I looked for the pressure at which the maximum zone-centre phonon frequency without LO shift of AlGa2InSb4 (Pmm2) hits 333.44 cm⁻¹ (tolerance 2.00 cm⁻¹), using PET-OMat-S in UPET. Runs are only available at 0, 2, 4 and 6 GPa.

I started at 0 GPa and got 310.68 cm⁻¹.

The value from the first run, at the edge of the available settings, is too low. That leaves one direction only, and 2 GPa gives 325.81 cm⁻¹.

Correct direction, too small a step. Next run at 4 GPa: 338.10 cm⁻¹.

The target of 333.44 cm⁻¹ lies between the results for 2 GPa and 4 GPa, which are adjacent settings, yet neither is within the tolerance. 4 GPa comes closest at 338.10 cm⁻¹. Linear interpolation puts the crossing near 3.2 GPa.